# The maximum zone-centre vibration frequency of GaAs (zinc blende) as a function of share of As replaced by N

For GaAs (zinc blende), the share of As replaced by N is sought at which the maximum zone-centre vibration frequency equals 454.4 cm⁻¹ to within 9.0 cm⁻¹. The calculations employ PBEsol and were run in VASP 6.6.1. Runs are possible at 0, 25, 50, 75 and 100 % and at no other settings.

The initial run was made at 100 % and produced 667.7 cm⁻¹.

The first run used the setting at one end of the range, and its value came out too high. That leaves only the settings on one side, so 50 % is tried next. It gives 457.2 cm⁻¹. The tolerance is met, and the search is accordingly closed.